# Selection of crystals of space group I-42m that contain tellurium by effective hole mass

Which of 8 crystals of space group I-42m that contain tellurium has an effective hole mass of 0.225 mₑ, within 0.010 mₑ? The effective hole mass is calculated for one candidate at a time with r2SCAN in the unnamed plane-wave code. For each candidate, the band gap is known from earlier calculations. The values follow.

| candidate | band gap (eV) |
|---|---|
| Mg2AlAgTe4 | 2.307 |
| MgCu2GeTe4 | 0.362 |
| Mg2AlCuTe4 | 1.940 |
| Ca2AlAgTe4 | 2.024 |
| Mg2AlAuTe4 | 1.665 |
| Zn4TeSe2S | 1.884 |
| Al4GeSb2Te | 1.328 |
| Mg2ZnHgTe4 | 1.457 |

The choice is guided by earlier results for crystals of space group I-42m that contain tellurium. In these, a larger band gap mostly comes with a larger effective hole mass.

The search starts with Mg2AlCuTe4. The result is 0.565 mₑ. Too high. Mg2ZnHgTe4 is chosen next for its smaller band gap of 1.457 eV. The result is 0.287 mₑ. A straight line through the last two results puts the target at a band gap of about 1.349 eV. Of the candidates left, Al4GeSb2Te comes nearest, with 1.328 eV. It gives 0.219 mₑ. This crystal is the one sought. The search ends.